Calculations with r2SCAN in the unnamed plane-wave code are made one candidate at a time to find which of 11 crystals of space group I-42m has a minimum direct gap of 2.28 eV, within 0.07 eV. Values of formation energy for all candidates are available from previous calculations:

| candidate | formation energy (eV/atom) |
|---|---|
| KHf2BiO6 | −2.8321 |
| ScGaCu2S4 | −1.0450 |
| HfZnCu2S4 | −0.9643 |
| AlGaIn2S4 | −0.8067 |
| Zn2InCuS4 | −0.8238 |
| Zn2AlCuS4 | −0.9943 |
| Zn2GaCuS4 | −0.8624 |
| NbCu3S4 | −0.6803 |
| Al4GeSb2Se | −0.3262 |
| CaTi2PbO6 | −2.9636 |
| Be3HgO4 | −2.0320 |

As a guide, earlier data on crystals of space group I-42m show that the minimum direct gap is mostly smaller for those whose formation energy is higher.

The search starts with HfZnCu2S4, which gives 1.47 eV.

This is below the target, so the next candidate has a lower formation energy: Be3HgO4, with a formation energy of −2.0320 eV/atom. It gives 2.30 eV.

The result agrees with the target of 2.28 eV within the tolerance. The search ends with this crystal.